The task is to find out at which biaxial strain in the (0001) plane the strain normal to the plane of Ti2AlNi2Sb (R3m) equals -0.48 %, within 0.10 %, using calculations with PET-OMat-S in UPET. The available settings are -1.6, -0.8, +0.8 and +1.6 %, and runs can only be done at these values.

The first run, at +1.6 %, gives -0.98 %.

So far the value is too low. Here some physics helps: a crystal that is stretched in a plane usually gets thinner across it. Following that, we try +0.8 % and get -0.51 %. That is close enough to the target of -0.48 %, so the search stops here after two runs.